Calculations with PBE in VASP were run for Rb2PdC2 (P-3m1) to find the biaxial strain in the (0001) plane giving a strain normal to the plane of -0.082 %, within 0.010 %. Only the settings -1.5, -0.75, +0.75 and +1.5 % were accessible to the calculations.

At -1.5 %, the first calculation gave 0.134 %. So far the value had been too high. It is established that a crystal that is stretched in a plane usually gets thinner across it, so -0.75 % was chosen for the next run, and it gave 0.065 %. The last two runs, joined by a straight line, pointed to about +0.85 %. The next run was therefore made at +0.75 %, the nearest available setting, and gave -0.060 %. That moved toward the target without reaching it, and we continued to +1.5 %, which gave -0.118 %. The results for +0.75 % and +1.5 % lay on opposite sides of -0.082 %, and these two settings are next to each other in the list, so no further setting was left to try. Neither result was within the tolerance. The closest was +0.75 %, giving -0.060 %, and a straight-line estimate between them came to about +1.03 %.

Each run described above appears in the table that follows, in the order in which it was carried out.

| strain (%) | normal strain (%) |
|---|---|
| -1.5 | 0.134 |
| -0.75 | 0.065 |
| 0.75 | -0.060 |
| 1.5 | -0.118 |